I tried to identify which of 11 crystals that contain tungsten has a maximum zone-centre phonon frequency without LO shift matching 936 cm⁻¹ within 20 cm⁻¹. For this I ran SevenNet-0 calculations in SevenNet 0.13.0, one candidate at a time. I started from earlier calculations of the mean nearest-neighbour distance, which I collected for all candidates in this table:

| candidate | mean nearest-neighbour distance (Å) |
|---|---|
| Nb2W3 (I4/mmm) | 2.7810 |
| CrW2Mo5N8 (Pm) | 2.1334 |
| WSiGe (Cm) | 2.6287 |
| TaW2CN2 (Cm) | 2.1829 |
| TiTaW2 (P4/mmm) | 2.7786 |
| VW2MoC4 (Pmm2) | 2.1696 |
| TaWCN (P3m1) | 2.2135 |
| NbAgWO6 (R3) | 1.9595 |
| W2Si3Ge (C2/m) | 2.6319 |
| TaW2Mo (Heusler) | 2.7811 |
| PtIrWMo (Pmm2) | 2.7568 |

My choice was guided by a trend in earlier results for crystals that contain tungsten: those with a larger mean nearest-neighbour distance mostly have a lower maximum zone-centre phonon frequency without LO shift.

The first candidate I calculated was TaWCN, and its maximum zone-centre phonon frequency without LO shift came out as 737 cm⁻¹. To bring the result up, I went to NbAgWO6, which has a smaller mean nearest-neighbour distance (1.9595 Å). Its result was 938 cm⁻¹. I took this crystal as the answer, having made two runs.